## Matching a required maximum zone-centre phonon frequency without LO shift within crystals that contain tellurium

Among 11 crystals that contain tellurium, the aim is a maximum zone-centre phonon frequency without LO shift of 162.9 cm⁻¹ (tolerance 8.0 cm⁻¹). Candidates are calculated one by one using PBE in the unnamed plane-wave code.

Below, each candidate is given with its bulk modulus from prior calculations.

| candidate | structure | bulk modulus (GPa) |
|---|---|---|
| CdHgTeS | P-4m2 | 41.6 |
| Sr2YInTe5 | Cmc2_1 | 29.6 |
| Hg3TeS2 | P3m1 | 42.4 |
| CuHgTeS | P-4m2 | 52.0 |
| InMo3Te3 | P6_3/m | 33.0 |
| WTeO6 | P4mm | 178.4 |
| BaTe | rock salt | 28.6 |
| HgCdTe2 | Pmn2_1 | 34.3 |
| CdHg2Te2Se | P3m1 | 36.9 |
| MgHgTeSe | P3m1 | 37.4 |
| Mg2TeSe | P-6m2 | 52.0 |

Guided by earlier results for crystals that contain tellurium, in which the maximum zone-centre phonon frequency without LO shift is mostly higher where the bulk modulus is higher, the search proceeds accordingly.

First, BaTe is calculated, yielding 88.3 cm⁻¹.

Too low: the next candidate needs a higher bulk modulus. Hg3TeS2, at 42.4 GPa, yields 250.2 cm⁻¹.

Linear estimation gives a bulk modulus of about 35.0 GPa for the target. Among the candidates left, HgCdTe2 lies nearest at 34.3 GPa, and its result is 137.8 cm⁻¹.

This is too low, so a crystal with a higher bulk modulus follows: MgHgTeSe, with 37.4 GPa. It gives 232.7 cm⁻¹.

The result exceeds the target. We turn to CdHg2Te2Se, whose bulk modulus is lower at 36.9 GPa, and obtain 147.9 cm⁻¹.

The search ends without a match. The results so far and the guiding rule place the wanted crystal at a bulk modulus between 36.9 GPa and 37.4 GPa, yet no untried candidate lies in that interval. The closest result, 147.9 cm⁻¹, belongs to CdHg2Te2Se.